The runs below search 10 crystals that contain oxygen for one with a band gap of 4.945 eV, within 0.100 eV. Candidates are taken in turn, and each is calculated with DD-RSH-CAM in VASP. The crystal structures used here had already been relaxed with PBEsol before these calculations were run. For every candidate, the mean atomic mass is known in advance and is listed in the following table.

```
candidate            mean atomic mass (u)
Sr2ScBiO6 (R-3)                        53
Ca2ScBiO6 (R-3)                        43
LiGaO2 (R-3m)                          27
GeO2 (P4_12_12)                        35
ZnO (zinc blende)                      41
MgZnAl2Ga2O8 (Imm2)                    29
Li3AlGa2O6 (C2/m)                      24
Li3Al2GaO6 (C2/m)                      20
Ba2ScBiO6 (R-3)                        62
Lu2MgHfO6 (R3)                         65
```

Earlier results for crystals that contain oxygen show that those with a higher mean atomic mass mostly have a smaller band gap, and this guided the choice of candidates.

The first candidate is GeO2, which gives 7.845 eV. The result is too high. A crystal with a higher mean atomic mass is chosen next, namely Ba2ScBiO6, with 62 u, and the calculation gives 4.678 eV. The result is too low. A crystal with a lower mean atomic mass is chosen next, namely Sr2ScBiO6, with 53 u, and the calculation gives 5.008 eV. With this the search ended, since this crystal meets the target of 4.945 eV, after three runs in total.